The task is to find, among 16 crystals that contain oxygen, a crystal whose density is 6.1 g/cm³ to within 0.2 g/cm³. Each candidate is calculated in turn with PBE, using SIESTA 5.4.2. For each candidate we already know the mean atomic mass, as listed below.

| candidate | mean atomic mass (u) |
|---|---|
| Cu7AgO4 (C2/m) | 51.4 |
| NbWO4 (P-42_1m) | 56.8 |
| GeSnO3 (Cm) | 47.9 |
| TaBiO4 (Cmc2_1) | 75.7 |
| MgCrO4 (Cmcm) | 23.4 |
| KLi2AuO2 (I4mm) | 47.0 |
| RuWO4 (P-42_1m) | 58.2 |
| TaNbO4F2 (Pmma) | 47.0 |
| Mg2HfTiO6 (P4/mmm) | 37.1 |
| BaLi2MgP2O8 (P-3) | 26.1 |
| SrSc2SnO6 (R32) | 39.2 |
| TaO2F (P4/mmm) | 58.0 |
| LaZnO2 (P4/mmm) | 59.1 |
| ZrHfO4 (Cmmm) | 55.6 |
| MgO (wurtzite) | 20.2 |
| AlRuBi2O6 (P4/mmm) | 64.2 |

Earlier results for crystals that contain oxygen show that those with a higher mean atomic mass mostly have a higher density, and we use this to guide the choice of candidates.

As a first candidate we take RuWO4, which gives 8.7 g/cm³. Since we are above the target, the next candidate should have a lower mean atomic mass. We choose SrSc2SnO6, whose mean atomic mass is 39.2 u, and get 4.9 g/cm³. The result lies below the target. Following the rule of thumb, we pick a crystal whose mean atomic mass is higher, namely GeSnO3 (47.9 u), and obtain 5.4 g/cm³. Since we are below the target, the next candidate should have a higher mean atomic mass. We choose Cu7AgO4, whose mean atomic mass is 51.4 u, and get 6.2 g/cm³. This crystal is therefore the one we were looking for, and the search ends here.